## Searching among crystals of three elements for a chosen band gap

This search runs through 13 crystals of three elements, one calculation at a time, until one has a band gap of 1.5 eV, within 0.1 eV. All calculations use WC in GPAW 26.7.0. Before these calculations, each structure was relaxed with another method, PBE.

The mean atomic mass needs no new calculation, since it is known for every candidate. Here it is.

```
candidate                  mean atomic mass (u)
Al4SbAs3 (Cm)                                57
AuPdSn8 (C222)                              125
SrAl2S4 (Cccm)                               39
AlCu2B2 (Cmmm)                               35
KLiBr2 (P4/mmm)                              51
MgSnO3 (cubic perovskite)                    38
TaNbW2 (C2/m)                               160
GePb3C2 (P3m1)                              120
Al5GaN6 (P3m1)                               24
HfSiC2 (P6_3mc)                              58
TiSiO4 (P-42_1m)                             23
HfSn3S8 (R-3m)                               66
Si7Ge4Sn3 (Cm)                               60
```

In earlier results for crystals of three elements, the mean atomic mass and the band gap have mostly moved in opposite directions, so that a higher mean atomic mass meant a smaller band gap. The search follows this trend.

We start with MgSnO3. Its band gap is 0.9 eV. Too low, so we move to a lower mean atomic mass. The choice is TiSiO4, whose mean atomic mass is 23 u, and its result is 1.6 eV. With this, the target of 1.5 eV is met within the tolerance, and the search among the crystals is over.